The aim is to find, among 15 crystals that contain sulfur, one with a band gap of 2.536 eV within 0.070 eV. Candidates are calculated one after the other with PBE0@PBE in GPAW. All calculations start from structures relaxed with PBE.

The table below gives the known mean atomic mass of every candidate.

```
candidate             mean atomic mass (u)
Cd3HgSeS3 (P3m1)                        89
Cd2TeS (P-4m2)                          96
Ca2SeS (P-6m2)                          48
MgCd2SeS2 (P3m1)                        65
Zr3HfS8 (P-4m2)                         59
Zr3HfS8 (Amm2)                          59
CdS (rock salt)                         72
Pb6SeS5 (P-3m1)                        124
LiAgS (half-Heusler)                    49
MgHg3SeS3 (Pm)                         100
Cd4Se3S (Cm)                            90
Ge3TeSeS (Cm)                           76
CdS (zinc blende)                       72
BiS2 (C2/m)                             91
Zn2CdS3 (I-4m2)                         57
```

Among crystals that contain sulfur, a higher mean atomic mass has mostly gone with a smaller band gap in earlier results, and the search uses this as a guide.

A first calculation for Cd4Se3S gives 2.049 eV.

This is too low, so a crystal with a lower mean atomic mass is next: Ge3TeSeS, with a mean atomic mass of 76 u. It gives 1.458 eV.

Against the rule of thumb, the value for Ge3TeSeS departs from the target. The mean atomic mass is therefore only a partial guide, and the search continues. Being below the target, this calls for a lower mean atomic mass. Ca2SeS, at 48 u, gives 4.378 eV.

A straight line through the last two results puts the target at a mean atomic mass of about 66 u. Of the remaining candidates, MgCd2SeS2 comes nearest (65 u) and gives 2.587 eV.

This crystal satisfies the tolerance and is the one looked for, and the search concludes after four runs.